We look for the strain along [0001] under uniaxial stress at which the volume per atom of AlGaIn2O6 (P-6m2) reaches 11.35 Å³, within 0.01 Å³, using PBEsol in ABINIT. We can run at 0, +0.75, +1.5 and +2.25 % only.

At +1.5 %, the first result is 11.31 Å³. The value so far is too low. Since stretching a crystal usually gives it more volume, the next run uses +2.25 %, which gives 11.34 Å³. That is close enough to the target of 11.35 Å³, and the search stops here.